Aim: among 11 crystals with the zinc-blende structure, find one with a lattice parameter a of 4.35 Å, within 0.07 Å. Candidates are calculated one by one with PBEsol+D4 in the unnamed plane-wave code.

Candidates with their known mean atomic mass:

```
candidate  mean atomic mass (u)
GaN                          42
GaP                          50
CdSe                         96
CoO                          37
BAs                          43
ZnSe                         72
BP                           21
GaSb                         96
CdS                          72
CuI                          95
BN                           12
```

Among crystals with the zinc-blende structure, those with a higher mean atomic mass have mostly had a larger lattice parameter a in earlier results. The choice follows this trend.

1. For GaSb, calculated first, the result is 6.06 Å.
2. The result is too high. The next candidate is CoO, with a lower mean atomic mass of 37 u. It gives 4.35 Å.

This crystal meets the target within tolerance, found after two runs. End of search.